We look for the biaxial strain in the (0001) plane that gives Cd5Te4Se (R3m) a volume per atom of 32.062 Å³, within 0.070 Å³, using PBEsol calculations in VASP. The available runs cover -3.6, -2.4, -1.2 and 0 % and nothing in between.

We start at 0 % and obtain 32.980 Å³. The value so far is too high. Since stretching a crystal usually gives it more volume, the next setting to try is -1.2 %, which gives 32.528 Å³. Drawing a straight line through the last two points puts the target near -2.4 %. The closest setting we can use is -2.4 %, and it yields 32.068 Å³. The value meets the target of 32.062 Å³ within the tolerance. The search is complete after three runs.